The question for this entry: at which pressure does the density of Pt (fcc) reach 21.91 g/cm³, within 0.06 g/cm³? We answer it with PET-OMAD-S calculations in UPET. The setup allows runs at 0, 4, 8 and 16 GPa and at nothing in between.

At 0 GPa the result is 21.60 g/cm³. Our last value was too low, and since pressure raises the density, we know where to look next. The run at 4 GPa gives 21.92 g/cm³.

This is within the tolerance, and the search is complete after two runs. Interpolation between our runs puts the exact value of 21.91 g/cm³ at roughly 3.87 GPa.